Pressure that gives H4C9N2O (C2/m) the wanted band gap

Calculations with vdW-DF-cx in VASP are used to find a suitable pressure for H4C9N2O (C2/m). The target is a band gap of 1.27 eV. The tolerance is 0.01 eV. Structure relaxation was done in a separate step with HSE06+D3. Calculations are restricted to the settings 0, 0.5, 1, 1.5 and 2 GPa.

The first run is at 0 GPa. It gives 1.42 eV. With 0.5 GPa, the second run gives 1.37 eV. It is chosen because the first run, made at the end of the range, gave a value that is too high. Only one side of the range was left to search. Fitting a straight line to the last two runs gives an estimate of 1.50 GPa. The run is made at 1.5 GPa, the nearest available setting. The result is 1.28 eV. The target of 1.27 eV is reached within the tolerance. The search stops after three runs.